# Search over biaxial strain in the (11-20) plane for a target strain normal to the plane in Zn5CdSeS5 (P3m1)

Our aim was to locate the biaxial strain in the (11-20) plane at which Zn5CdSeS5 (P3m1) has a strain normal to the plane of -1.8 %, allowing a deviation of 0.2 %, and we did this through a series of PBE+D3 calculations in SIESTA. The calculations could only be carried out at -2, -1, +1 and +2 %, so the answer has to be read from these settings.

The search opened with a run at -2 %, which gave 2.2 %. Since a crystal that is stretched in a plane usually gets thinner across it, and the value found so far was too high, the search shifted to -1 %, where the result was 1.0 %.

The last two runs, joined by a straight line, point to about +1.3 %. At +1 %, the nearest setting we could use, the calculation gave -1.0 %. Drawing a straight line through the two most recent results puts the target near +1.8 %. We therefore chose +2 %, which is as close as the settings allow, and found -1.9 %. That is close enough to the target of -1.8 %, and no further runs were needed.

All of the runs described above appear in the next table, listed in the sequence in which they were made.

```
strain (%),normal strain (%)
-2,2.2
-1,1.0
1,-1.0
2,-1.9
```